Adjustment of the strain normal to the plane of LaLuAl2O6 (R32) by biaxial strain in the (0001) plane

The question addressed here is what biaxial strain in the (0001) plane gives LaLuAl2O6 (R32) a strain normal to the plane of −0.7 %, within 0.1 %. It is answered by a sequence of r2SCAN calculations in VASP. Calculations are available only at the following settings: -2.4, -1.2, +1.2 and +2.4 %.

The first run, at −2.4 %, gives 1.2 %. So far the result is too high. It is known that a crystal that is stretched in a plane usually gets thinner across it. The search therefore moves to +1.2 %, which yields −0.5 %. Since the value approached the target without reaching it, the next setting, +2.4 %, lies further in the same direction. The result is −1.1 %. The target of −0.7 % is not reached within the tolerance at any available setting. It falls between the values obtained at +1.2 % and +2.4 %, which are neighbours in the list of settings. The setting +1.2 % gives the nearest value, −0.5 %, and linear interpolation suggests about +1.6 % for the target.